Find, with PBE in ABINIT, the pressure that gives MoP (WC type) a lattice parameter a of 3.227 Å within 0.003 Å. Runs are possible only at 0, 2.5, 5 and 10 GPa.

A first run at 0 GPa yields 3.242 Å. Pressure usually shortens the lattice parameters. With the value too high, the search moves to 2.5 GPa, which gives 3.228 Å. The result is close enough to 3.227 Å, so the search is complete after two runs.